Calculations with PBE, run in CP2K 2026.2, are used to find the biaxial strain in the (001) plane that gives SiC (rock salt) a volume per atom of 8.37 Å³ within 0.02 Å³. Runs can be carried out at the following settings only: 0, +1, +2 and +3 %.

At +3 %, the first calculation yields 8.59 Å³.

The value obtained is too high. Physically, stretching a crystal usually gives it more volume. The search accordingly proceeds to +1 %, with a result of 8.38 Å³. The target is 8.37 Å³, and this result falls within the tolerance. The search ends after two runs.